Among 10 crystals that contain magnesium, a crystal is sought whose minimum direct gap is 4.186 eV, within 0.100 eV. Each candidate is calculated in turn with r2SCAN, using Quantum ESPRESSO. Structural relaxation had been carried out earlier with PBEsol, not with the method of these calculations. Each candidate's mean atomic mass is known beforehand and given in the table.

| candidate | structure | mean atomic mass (u) |
|---|---|---|
| MgZn3O4 | P3m1 | 35.6 |
| MgHg3S4 | Pm | 94.3 |
| MgZnO2 | P4/mmm | 30.4 |
| MgO2 | R-3m | 18.8 |
| MgO | wurtzite | 20.2 |
| MgHgS2 | P3m1 | 72.3 |
| Mg3P2 | P-3m1 | 27.0 |
| MgCd2S3 | P3m1 | 57.6 |
| Mg2ZrTiO6 | P4/mmm | 28.4 |
| MgZnSi2O6 | Cm | 24.2 |

Previous calculations on crystals that contain magnesium show a tendency for the minimum direct gap to be smaller when the mean atomic mass is higher, and this informs the selection.

First, MgHg3S4 is calculated, giving 0.495 eV. Since the result is too low, MgO is chosen next for its lower mean atomic mass of 20.2 u. The result is 4.090 eV. This crystal fulfils the requirement. No further candidates are examined.